Calculations with MACE-MPA-0 in MACE are carried out at several settings of biaxial strain in the (100) plane in order to determine where the volume per atom of Cd2SnO4 (Pbam) reaches 13.033 Å³, within 0.040 Å³. Runs can be carried out at -2.4, -1.2, 0, +1.2 and +2.4 % only.

The search begins at 0 %, where the result is 13.202 Å³.
The present value is too high. As stretching a crystal usually gives it more volume, the appropriate next setting is -2.4 %. The calculation at this setting gives 12.833 Å³.
On a linear estimate from the last two runs, the target lies near -1.1 %. The closest setting available is -1.2 %, and the result there is 13.016 Å³.
As this lies within the tolerance, the search terminates here.